### Identifying one of the crystals that contain magnesium with a specified width of the top valence band

Of 12 crystals that contain magnesium, the one whose width of the top valence band equals 0.58 eV to within 0.09 eV is to be identified. Calculations are done singly, with r2SCAN using the unnamed code. The candidates and their shortest interatomic distance, as obtained in earlier calculations, are as follows.

| candidate | structure | shortest distance (Å) |
|---|---|---|
| MgF2 | rutile | 1.982 |
| Mg2Ge | antifluorite | 2.757 |
| MgSe | rock salt | 2.736 |
| Mg2Si | Fm-3m | 2.744 |
| MgS | rock salt | 2.603 |
| MgSe | wurtzite | 2.574 |
| Mg2Sn | Fm-3m | 2.928 |
| NaMgF3 | cubic perovskite | 1.944 |
| Mg2FeH6 | Fm-3m | 1.545 |
| MgO | rock salt | 2.104 |
| Mg3Sb2 | P-3m1 | 2.820 |
| BaMg2FeH8 | P-3m1 | 1.565 |

Previous results for crystals that contain magnesium point to a common tendency, namely that a larger shortest interatomic distance mostly accompanies a larger width of the top valence band. This informs the choice.

The first calculation, for MgF2, yielded 0.86 eV. The value lies above the target. The next calculation was for NaMgF3, which has a smaller shortest interatomic distance (1.944 Å), and the result was 0.59 eV. The result matches the target of 0.58 eV, so this is the crystal that was looked for. The search took two runs.